### Screening crystals that contain iron by density

Among 14 crystals that contain iron, one with a density of 7.9 g/cm³ is sought, within 0.3 g/cm³. The density comes from PBEsol runs in Quantum ESPRESSO 7.5, one candidate after the other.

Candidates with their known mean atomic mass:

```
candidate	structure	mean atomic mass (u)
AlFe3Ge	Pm-3m	53.4
MnFeCo3Ni3	P-4m2	58.0
Ti4FeCoO8	F-43m	31.0
MnFe2Ni9	P-3m1	57.9
MnFe7B4	Cmm2	40.8
FeNiPt2	P2/m	126.2
FeCoP	Pnma	48.6
FeSn	P6/mmm	87.3
SrFe2O3	Cmmm	41.2
FeRu	P4/nmm	78.5
RbFe2As2	I4/mmm	69.4
Fe3Co3Pb2C2	Pmmm	78.3
CrFeB8	P2/m	19.4
TiAlFe2	Heusler	46.6
```

The choice is guided by earlier results for crystals that contain iron: where the mean atomic mass is higher, the density is mostly higher as well. For MnFeCo3Ni3, the first candidate, the density comes out as 9.0 g/cm³. That is too high, so the next candidate has a lower mean atomic mass: FeCoP, at 48.6 u. It gives 7.7 g/cm³. That matches 7.9 g/cm³ within the tolerance. The search stops after two runs.